Calculations with PBE in VASP are made for one candidate after another, to find which of 11 crystals that contain oxygen has a density of 6.773 g/cm³ within 0.200 g/cm³.

The following table lists the mean atomic mass of each candidate, which is already known.

```
candidate  structure  mean atomic mass (u)
ZnCdO2            Pm                  52.4
ZnSiO3           R-3                  28.3
HfNbO4        I4_1/a                  55.9
GeSn3O8        I-42m                  46.4
AlBiO3           R3c                  56.8
NbO2        I4_1/amd                  41.6
CoCu2SiO4      I-42m                  34.8
IrWO4           Cmmm                  73.3
ZnCdPbO4        Pmma                  64.1
SrSc2SnO6        R32                  39.2
ZnPb2O3         Immm                  88.0
```

Within crystals that contain oxygen, earlier data show that crystals with a higher mean atomic mass mostly also have a higher density. This is used to direct the search.

Starting with ZnCdPbO4, the result is 7.497 g/cm³. The value lies above the target. The next candidate has a lower mean atomic mass: AlBiO3, at 56.8 u, which gives 8.255 g/cm³. Against the rule of thumb, AlBiO3 lies further from the target. Other factors besides the mean atomic mass evidently play a part, and the search goes on. As the value is above the target, NbO2 is tried next, having a lower mean atomic mass (41.6 u). It yields 5.755 g/cm³. From a straight line through the last two points, a mean atomic mass of about 47.8 u is expected to meet the target. GeSn3O8 comes closest at 46.4 u and gives 6.810 g/cm³. With the target at 6.773 g/cm³, this result is close enough, and the search concludes with this crystal.